There are 11 candidates, all of them crystals that contain germanium. We want one with a band gap of 1.284 eV, accurate to 0.100 eV. The calculations use LDA, run in GPAW 26.7.0. The geometries used here come from an earlier relaxation with PBEsol. The mean atomic mass of each candidate is already known. It is listed below.

```
candidate,structure,mean atomic mass (u)
GeSnO2,P4mm,56
GeSnSe4,P-42_1m,85
Zr5W3Si6Ge2,Pmm2,83
Si3GeO8,P2/m,24
CrGe,zinc blende,62
Ag4SiGePb2S8,C2,75
SiGePb2O8,P3,54
Na2MgGeO4,C2/m,26
TiGe3O8,P2/m,33
ZnGeN2,Pna2_1,42
ScTaGe2O8,I-4m2,42
```

Among crystals that contain germanium, a higher mean atomic mass mostly goes with a smaller band gap. This is known from earlier results. It helps us choose the next candidate.

Step 1: calculate Ag4SiGePb2S8. The result is 0.000 eV.

The result falls short of the target. The next candidate should have a lower mean atomic mass. We take GeSnO2, whose mean atomic mass is 56 u, and obtain 0.560 eV.

We draw a straight line through the last two results. It reaches the target near a mean atomic mass of 31 u. The closest candidate left is TiGe3O8 (33 u), which gives 1.241 eV.

The result agrees with the target 1.284 eV within the tolerance. The search ends with this crystal after three runs.